## Finding the strain along [001] under uniaxial stress that sets the longitudinal speed of sound of C (diamond)

This search determines the strain along [001] under uniaxial stress that brings the longitudinal speed of sound of C (diamond) to 18.194 km/s (tolerance 0.020 km/s). Each run is a PBEsol calculation in Quantum ESPRESSO. Runs are available only at -3, -2, -1 and 0 %.

At 0 %, the starting point, the result is 18.043 km/s. The starting run, at the edge of the range, returned a value below the target. This leaves settings on a single side. The run with -1 % follows and yields 18.145 km/s. Moving on in the same direction to -2 % gives 18.239 km/s. The available settings do not reach 18.194 km/s within the tolerance. It lies between the results for -2 % and -1 %, which are neighbours. -2 % is nearest, with 18.239 km/s. By linear interpolation, the target corresponds to about -1.5 %.